We need the pressure that brings the density of MoB2 (P6/mmm) to 7.758 g/cm³, within 0.020 g/cm³. Runs are made with PBEsol in VASP 6.6.1. Results can be obtained only for 0, 5, 10, 15 and 20 GPa.

We begin at 0 GPa and get 7.533 g/cm³. It is known that pressure raises the density. The value is too low, so 10 GPa is the next setting. It gives 7.757 g/cm³. This is within the tolerance. The search ends after two runs.